Screening films with (110) faces that contain tellurium by surface energy

The question is which of 12 films with (110) faces that contain tellurium has a surface energy of 0.362 J/m², within 0.020 J/m². I calculated the surface energy one candidate at a time with PET-OMAD-S in UPET.

From earlier calculations I already had the mean nearest-neighbour distance of each candidate:

\begin{tabular}{lrrr}
\hline
candidate & crystal structure & film & mean nearest-neighbour distance (Å) \\
\hline
MgHgTe2(110) & I-42d & 6.8 Å & 2.752 \\
LiInTe2(110) & I-42d & 9.2 Å & 2.716 \\
HfGeTe4(110) & Cmc2\_1 & 7.7 Å & 2.716 \\
ZnCdTe2(110) & I-42d & 6.7 Å & 2.633 \\
GaCuTe2(110) & I-42d & 8.5 Å & 2.536 \\
AlCuTe2(110) & I-42d & 6.5 Å & 2.554 \\
CoTe2(110) & Pa-3 & 4.4 Å & 2.438 \\
CdPb4Te5(110) & I4/m & 7.1 Å & 2.940 \\
CdTe(110) & zinc blende & 7.0 Å & 2.771 \\
Li2GaPTe(110) & P4/mmm & 5.0 Å & 2.529 \\
ReTeS(110) & F-43m & 8.8 Å & 2.430 \\
Cd3TeSe2(110) & Cmc2\_1 & 8.7 Å & 2.610 \\
\hline
\end{tabular}

Earlier results for films with (110) faces that contain tellurium suggest that the surface energy is mostly lower when the mean nearest-neighbour distance is larger. That guided my choice. I began with AlCuTe2(110). Its surface energy comes out at 0.324 J/m². To bring the value up, GaCuTe2(110) is chosen for its smaller mean nearest-neighbour distance (2.536 Å). Result: 0.364 J/m². This crystal is the one I was searching for.